At which biaxial strain in the (010) plane does the density of CoNi2PdSi8 (Cm) reach 4.95 g/cm³, within 0.01 g/cm³? Calculations with MACE-MPA-0 in MACE answer this. We can compute the crystal only at -0.8, 0, +0.8 and +1.6 %.

The first run, at 0 %, gives 5.02 g/cm³. The value so far is too high. Since stretching a crystal usually lowers its density, the next run moves to +1.6 %, which gives 4.95 g/cm³. At +1.6 %, the result of 4.95 g/cm³ lies within the tolerance, and the search ends after two runs.